## Finding a crystal with a chosen formation energy among crystals that contain indium

Search over 13 crystals that contain indium for a formation energy of -1.42 eV/atom, within 0.06 eV/atom. One PBEsol calculation per candidate, run in GPAW 26.7.0. The mean atomic mass is already known for every candidate:

| candidate | mean atomic mass (u) |
|---|---|
| Al2InBSb2P2 (Pmm2) | 60.63 |
| Al3Ga3In2As8 (C2) | 69.95 |
| Al2GaInTe3Se (Immm) | 87.53 |
| InAgPt6 (P4/mmm) | 174.15 |
| InHgS2 (P6_3/mmc) | 94.88 |
| Al2InAs3 (Cm) | 65.59 |
| Sr2VInO6 (Fm-3m) | 43.70 |
| Sc3AlInN5 (Imm2) | 34.67 |
| In2Ag3Au3 (Pmm2) | 143.02 |
| Ga2InBiAs2 (P3m1) | 102.18 |
| GaInS2 (I222) | 62.17 |
| AlGaInAs3 (Fdd2) | 72.72 |
| In3Cu (I4/mmm) | 102.00 |

Earlier results for crystals that contain indium show that those with a higher mean atomic mass mostly have a higher formation energy. This guides the choice of the next candidate.

Run 1, AlGaInAs3: -0.30 eV/atom.

Too high, so a crystal with a lower mean atomic mass is next: Sc3AlInN5 (mean atomic mass 34.67 u). It gives -1.39 eV/atom.

Result for Sc3AlInN5: -1.39 eV/atom, which meets the target.